The aim is to find the pressure at which BaTiO3 (cubic perovskite) attains a minimum direct gap of 3.341 eV, to within 0.006 eV. Calculations with G0W0@PBEsol in VASP provide the answer. The structures we use had previously been relaxed with a different method, r2SCAN. We restrict the runs to 0, 4, 8, 12 and 16 GPa, and no intermediate settings are computed.

At 0 GPa, the first calculation yields 3.261 eV. With the first run at the edge of the range and its value too low, every remaining candidate lies on one side. The search turns to 4 GPa and obtains 3.308 eV. A straight line through the last two runs reaches the target at about 6.8 GPa. The nearest available setting is 8 GPa, and it gives 3.337 eV. This is within the tolerance of the target value, so the search ends.

For reference, the table below gives the full sequence of runs described so far.

| pressure (GPa) | minimum direct gap (eV) |
|---|---|
| 0 | 3.261 |
| 4 | 3.308 |
| 8 | 3.337 |